**Locating a crystal with a given band gap among crystals of space group Cm**

Which of 12 crystals of space group Cm has a band gap of 1.416 eV, to within 0.100 eV? The band gap is calculated for one candidate at a time, with PBEsol in SIESTA 5.4.2. The crystal structures had been relaxed with r2SCAN before these calculations were carried out. The table below lists the mean atomic mass of each candidate, which is already known.

```
candidate      mean atomic mass (u)
Sc2AlB5N8                     17.69
Y3Ga2InN6                     50.42
TaW3Si5                       96.99
Ba4Y2ScInSe10                 93.15
Si4GeSnC6                     31.31
Al2GaInSb4                    90.69
Ca2Fe2BrClO4                  37.12
Zr3NbMo2N6                    53.54
GaAl3N4                       25.84
NbW4Mo2                      145.74
AlGaAsP                       50.65
ZrHfTi2O8                     41.12
```

Earlier results for crystals of space group Cm show that those with a higher mean atomic mass mostly have a smaller band gap, and we use this to guide the choice. The search begins with TaW3Si5, for which the result is 0.000 eV. The result is below the target, so we move to a crystal with a lower mean atomic mass. We choose Zr3NbMo2N6 (53.54 u), which gives 0.000 eV. To bring the value up, we pick a crystal with a lower mean atomic mass: Sc2AlB5N8, at 17.69 u. This gives 1.935 eV. A linear estimate from the last two results suggests a mean atomic mass of about 27.31 u. Among those left, GaAl3N4 is nearest, with 25.84 u. Its result is 3.589 eV. Contrary to the rule of thumb, GaAl3N4 takes us further from the target. Clearly the mean atomic mass does not decide everything, but we carry on. To bring the value down, we pick a crystal with a higher mean atomic mass: AlGaAsP, at 50.65 u. This gives 1.413 eV. The target of 1.416 eV is met within the tolerance, so this is the crystal we wanted.